The search concerns SiO2 (rutile): which biaxial strain in the (110) plane gives a band gap of 4.6 eV, within 0.1 eV? It is carried out with LDA in SIESTA. Only the settings 0, +1.5, +3 and +4.5 % can be used for runs.

The first run is made at 0 %. Result: 5.7 eV. The result from the first run, made at one end of the settings, is too high. The search is thus confined to one side, and +1.5 % follows. The value obtained is 5.2 eV. A straight line through the two latest results meets the target at about +3.3 %. The setting +3 % is taken as nearest and gives 4.6 eV. The target is reached within the tolerance, and the search is stopped.